### How to tune the volume per atom of Ga3In2As5 (R3m) through the biaxial strain in the (0001) plane

Here we search for the biaxial strain in the (0001) plane that gives Ga3In2As5 (R3m) a volume per atom of 25.7 Å³, to within 0.1 Å³. The calculations are done with PBE, using VASP 6.6.1. We cannot choose any setting we like here. The only ones we can run are -2, -1, 0, +1 and +2 %.

We begin at +2 %. This first run gives 26.9 Å³. Let us use what we know from physics. The current value is too high, and stretching a crystal usually gives it more volume. That points us toward +1 %, and the calculation gives 26.5 Å³.

A linear estimate from the last two runs puts the target at about −1.0 %. The nearest setting we can use is −1 %, which gives 25.7 Å³. This is within the tolerance, so we stop. In total the search needed three runs.

Here is a summary of each run in this example, in the same order as they were carried out.

```
strain (%)  volume per atom (Å³)
2                           26.9
1                           26.5
−1                          25.7
```